### Tuning the bulk modulus of AlHO2 (Pmn2_1) by biaxial strain in the (001) plane

At what biaxial strain in the (001) plane is the bulk modulus of AlHO2 (Pmn2_1) equal to 180.20 GPa, within 3.00 GPa? We answer with PBEsol runs in Quantum ESPRESSO 7.5. The search is restricted to -1.5, 0, +1.5 and +3 %, since no other settings can be run.

Run 1, at +1.5 %, gives 161.09 GPa. The value is below the target, but one point gives no direction. A second run at 0 % gives 179.31 GPa. This lies within the tolerance, so the search ends after two runs.